Which of 9 crystals of space group R3 has an effective electron mass of 1.201 mₑ, within 0.090 mₑ? To answer this, the effective electron mass is calculated for one candidate at a time with rSCAN in VASP. For the relaxation of the structures, which was done first, PBEsol was used. Earlier calculations give the minimum direct gap of each candidate, as listed below.

```
candidate   minimum direct gap (eV)
La5ScO9                         4.3
ScAlGaInO6                      3.8
La5LuO9                         4.4
MgCdSn2O6                       2.4
La5AlO9                         4.4
La5YO9                          4.4
HfZn2PbO6                       2.0
ScGa3O6                         4.2
ScAl3O6                         5.9
```

Among crystals of space group R3, a larger minimum direct gap has mostly gone with a larger effective electron mass in earlier results. The choice of candidate follows this.

The search starts with MgCdSn2O6, whose effective electron mass is found to be 0.254 mₑ. A larger minimum direct gap is needed after this low result, and ScAlGaInO6, at 3.8 eV, is calculated next, giving 0.361 mₑ. The value is below the target. Moving to a larger minimum direct gap, the search turns to La5LuO9 (4.4 eV), which gives 1.229 mₑ. This crystal is therefore the one sought, and the search ends.